**Volume per atom of Cu3Au4PdSn4 (C2/m) as a function of strain along [001] under uniaxial stress**

A series of SevenNet-0 calculations with SevenNet was used to identify the strain along [001] under uniaxial stress at which the volume per atom of Cu3Au4PdSn4 (C2/m) comes to 19.06 Å³, within 0.01 Å³. Calculations are available only at the following settings: -3.6, -2.4, -1.2 and 0 %.

We began at 0 %, which yields 19.09 Å³. It is known that stretching a crystal usually gives it more volume. As the value so far was too high, the search moved to −1.2 %, where the result was 19.06 Å³. The tolerance is thus satisfied, and the search terminates after two runs.